The question was which of 16 crystals that contain ruthenium reaches a density of states near the Fermi level of 0.958 states/eV per atom within 0.030 states/eV per atom, and we answered it by calculating one candidate at a time with r2SCAN in VASP. We took structures that had already been relaxed with PBE. We already had the mean atomic mass of each candidate, listed here.

| candidate | structure | mean atomic mass (u) |
|---|---|---|
| ZrRuN | Pmn2_1 | 69 |
| TiRuPb2O6 | Pmm2 | 66 |
| CoRu3Si4 | Pm | 59 |
| MnCo2RuPb2 | P-3m1 | 115 |
| IrRuSi2 | Pmn2_1 | 87 |
| Ru2Ge3 | I4/mmm | 84 |
| CoRuSi2 | P2_1 | 54 |
| Sc2CoRuO6 | C2/m | 35 |
| NiPtRu2 | Cmmm | 114 |
| Al2RuBiO6 | R3 | 46 |
| TaNb2Ru3 | P4/mmm | 112 |
| CaRu2PbO6 | I-42m | 55 |
| PtRu2 | C2/c | 132 |
| NbRuPb2O6 | I4/m | 70 |
| ScRu | CsCl type | 73 |
| Ba2TaRuO6 | Fm-3m | 65 |

For crystals that contain ruthenium, earlier results show a higher density of states near the Fermi level mostly where the mean atomic mass is higher, so this trend guides the search.

A first calculation for CaRu2PbO6 yields a density of states near the Fermi level of 0.319 states/eV per atom. The value is below the target, and the next candidate therefore has a higher mean atomic mass. For TaNb2Ru3, with 112 u, the result is 0.978 states/eV per atom. The result falls within the tolerance, so this is the crystal the search was looking for.